The aim is to find the biaxial strain in the (100) plane at which BaCaMg2Zn2 (Amm2) attains a volume per atom of 26.2 Å³ (tolerance 0.1 Å³). Calculations with PBE in VASP 6.6.1 are used to answer this. Only the settings -1, 0, +1 and +2 % are accessible to the calculations.

The run at 0 % returns 26.6 Å³. At this stage the result is too high. It is known that stretching a crystal usually gives it more volume. The search therefore moves to -1 %, where the value is 26.2 Å³. With this result inside the tolerance, the search stops.